Calculations with r2SCAN+D3(BJ), run in VASP 6.6.1, were set up to find the share of S replaced by Se at which the density of WS2 (R3m) reached 7.885 g/cm³, give or take 0.080 g/cm³. Only a fixed set of settings was available for the simulations: 0, 16.7, 50, 83.3 and 100 %.

At 0 %, the starting point, the result was 7.646 g/cm³. An extreme setting opened the search and produced a value below the target. The next step therefore went the only way left, to 50 %, where the result was 8.433 g/cm³. Fitting a straight line to the last two runs gave an estimate of about 15 %. The closest available setting was 16.7 %, and it yielded 7.917 g/cm³. That was close enough to 7.885 g/cm³, and the search ended after three runs.